Which pressure brings the density of ZrMoSiGe (Pmmm) to 7.293 g/cm³, within 0.030 g/cm³? Calculations with r2SCAN in VASP 6.6.1 can answer this. Calculations can only be run at the following settings: 0, 3, 6 and 12 GPa.

At 0 GPa, the calculation gives 7.210 g/cm³. At this point the result is too low. It is known that pressure raises the density, so the search moves to 6 GPa. This gives 7.489 g/cm³. Drawing a straight line through the two most recent points puts the target near 1.8 GPa, so the next run is at 3 GPa, the closest setting available, and it yields 7.353 g/cm³. The target of 7.293 g/cm³ falls between the results obtained at the neighbouring settings 0 GPa and 3 GPa. Neither is within the tolerance, so no setting is found. The closest result is the one for 3 GPa, namely 7.353 g/cm³. A linear estimate between the two points gives about 1.7 GPa.